At what share of Ge replaced by Si does Ge3N4 (P31c) reach a lattice parameter c of 5.6949 Å, within 0.0100 Å? I addressed this with a series of LDA calculations in the unnamed code. Calculations can be carried out only at the following settings: 0, 25, 66.7, 75 and 100 %.

I started the search at 25 %, which gave 5.8190 Å.

With the result above the target and no direction yet known, I tried 66.7 % next, which gave 5.6956 Å. This lies within the tolerance around the target of 5.6949 Å, so I ended the search after two runs.